For In5Sb4As (R3m), the biaxial strain in the (0001) plane that gives a volume per atom of 37.4 Å³, within 0.1 Å³, is sought with optB88-vdW calculations in SIESTA 5.4.2. The search is limited to runs at 0, +1.5, +3 and +4.5 %.

The first run, at 0 %, gives 35.2 Å³.

The value so far is too low. Since stretching a crystal usually gives it more volume, the next run uses +3 %, which gives 36.7 Å³.

On a straight line through the last two points, the target lies at about +4.4 %. A run at the nearest setting, +4.5 %, gives 37.4 Å³.

With 37.4 Å³ at +4.5 %, the target of 37.4 Å³ is met after three runs.